The question is which of 12 crystals of space group Pmm2 has a formation energy of −3.497 eV/atom, within 0.100 eV/atom. The formation energy is calculated one candidate at a time with LDA in VASP.

For each candidate, the volume per atom is already available from earlier calculations. These values are collected in the following table.

\begin{tabular}{lr}
\hline
candidate & volume per atom (Å³) \\
\hline
ZrTi2MoSi4 & 14.997 \\
PtRhMo2 & 14.353 \\
BaSrZrTiO6 & 13.109 \\
Cu3Ag3Sb2 & 16.335 \\
TaAgIrMo & 15.332 \\
AlGaIn2Sb2As2 & 27.767 \\
IrRu3 & 13.292 \\
Si3Sn4Pb & 28.867 \\
NaLaTi2O6 & 11.281 \\
ZnPbTeSe & 28.044 \\
Ta3NbSi4 & 15.413 \\
VWC2 & 9.561 \\
\hline
\end{tabular}

For crystals of space group Pmm2, earlier results link the volume per atom and the formation energy. Where the volume per atom is larger, the formation energy is mostly higher. This guides the selection.

First, AlGaIn2Sb2As2 is calculated. The result is −0.161 eV/atom. This is too high. A crystal with a smaller volume per atom is next: NaLaTi2O6, with 11.281 Å³. It gives −3.456 eV/atom. This crystal meets the requirement. The search ends after two runs.